The mean nearest-neighbour distance of RhTe2 (CdI2 type) as a function of the biaxial strain in the (0001) plane

The question is this. At which biaxial strain in the (0001) plane does the mean nearest-neighbour distance of RhTe2 (CdI2 type) reach 2.664 Å, within 0.001 Å? Calculations with PET-MAD-S 1.6 in UPET will answer it. Runs are possible at -1.2, 0, +1.2 and +2.4 %, and at no other setting.

At +2.4 %, the starting point, the value is 2.669 Å. So far the result is too high. It is known that stretching a crystal usually moves its atoms apart. The search therefore moves to +1.2 %. The value there is 2.664 Å. The target of 2.664 Å is thus met. The search required two runs.